For ZrO2 (P4_2/nmc), we seek the biaxial strain in the (001) plane at which the mean nearest-neighbour distance equals 2.047 Å within 0.003 Å, using PET-MAD-S 1.6 calculations in UPET 0.3.1. For reference, the available settings are -3, -1.5, 0, +1.5 and +3 %, and no others.

A first run is made at 0 %. The result is 2.071 Å.

So far the result is too high, and stretching a crystal usually moves its atoms apart. The search therefore continues with −3 %, and the value becomes 2.041 Å.

The target lies between the results at −3 % and 0 %, so the next run is at −1.5 %, between the two. It gives 2.056 Å.

Between −3 % and −1.5 %, two adjacent settings, the result passes the target of 2.047 Å without landing within the tolerance. The nearer one is −3 %, which gives 2.041 Å. A linear estimate places the target at about −2.4 %.

Each run mentioned above is listed here, from first to last.

\begin{tabular}{lr}
\hline
strain (\%) & mean nearest-neighbour distance (Å) \\
\hline
0 & 2.071 \\
-3 & 2.041 \\
-1.5 & 2.056 \\
\hline
\end{tabular}